The aim is to find the strain along [0001] under uniaxial stress at which CrSi2 (P6_422) has a maximum zone-centre phonon frequency without LO shift of 451.77 cm⁻¹, within 1.00 cm⁻¹. Each run is a PBE calculation in VASP 6.6.1. A run can be set up at -1.2, 0, +1.2 and +2.4 %, but not at any other setting.

The search starts at −1.2 %. The result is 476.41 cm⁻¹.

An end setting was tried first, and the value it gave lies above the target. The remaining candidates are therefore all on one side. +1.2 % is next and yields 458.11 cm⁻¹.

A straight line through the last two points crosses the target at about +2.0 %. Of the available settings, +2.4 % is nearest. It gives 451.17 cm⁻¹.

This is within the tolerance. The search is complete.